## Screening crystals of space group I-42m for a set value of formation energy

We look for a crystal among 9 crystals of space group I-42m with a formation energy of -2.339 eV/atom, to within 0.090 eV/atom. Each run covers one candidate, with PBE in CP2K 2026.2. For each candidate, the mean nearest-neighbour distance from earlier calculations is listed below.

| candidate | mean nearest-neighbour distance (Å) |
|---|---|
| Zr2HfTiSe8 | 2.5942 |
| Ba6SiGeO10 | 2.1718 |
| Hf3TiS8 | 2.4403 |
| KLaTi2O6 | 2.1050 |
| Cu2ZnSnSe4 | 2.4792 |
| Hf3SnS8 | 2.5074 |
| Al2GaInSb4 | 2.7197 |
| KScNb2O6 | 2.1268 |
| Li3AsTe4 | 2.6766 |

Among crystals of space group I-42m, a larger mean nearest-neighbour distance has mostly gone with a higher formation energy in earlier results, and the choice follows this. The first calculation, for Cu2ZnSnSe4, gives -0.396 eV/atom. Too high. We move to a smaller mean nearest-neighbour distance and take KLaTi2O6 (2.1050 Å), which gives -2.984 eV/atom. A straight line through the last two results meets the target at a mean nearest-neighbour distance of about 2.1983 Å, so we calculate Ba6SiGeO10, the nearest remaining at 2.1718 Å, and get -2.651 eV/atom. This is too low, so next is a crystal with a larger mean nearest-neighbour distance: Hf3TiS8, with 2.4403 Å. It gives -1.315 eV/atom. With all four runs done, the search has not reached its target of -2.339 eV/atom. The mean nearest-neighbour distance sought should fall between 2.1718 Å and 2.4403 Å, as the results and the search rule indicate, but the untried candidates all lie outside that range. The closest value, -2.651 eV/atom, belongs to Ba6SiGeO10.